This search looks for the share of V replaced by Nb that brings the mean nearest-neighbour distance of VB2 (P6/mmm) to 1.93 Å within 0.01 Å, using GPAW 26.7.0 with PBEsol. Calculations are possible at 0, 33.3, 66.7 and 100 %, and at no other settings.

The first run, at 66.7 %, gives 1.96 Å. This is too high. To find out which way the value moves, we make a second run at 33.3 % and get 1.93 Å. This is within the tolerance of the target, so the search stops here.